This section determines, by PBEsol calculations in GPAW 26.7.0, the thickness of a film with (10-10) faces that brings the ionisation energy of CdTe (wurtzite) to 5.28 eV with a tolerance of 0.01 eV. Only the settings 4, 7.9, 11.9 and 15.8 Å are available for these runs.

A first calculation at 4 Å returns 5.33 eV. The first run was made at one end of the range of settings, and its value came out too high. Only settings on one side of it therefore remain, so 7.9 Å was run next, giving 5.28 eV. This is within tolerance of the target, so the search ends here.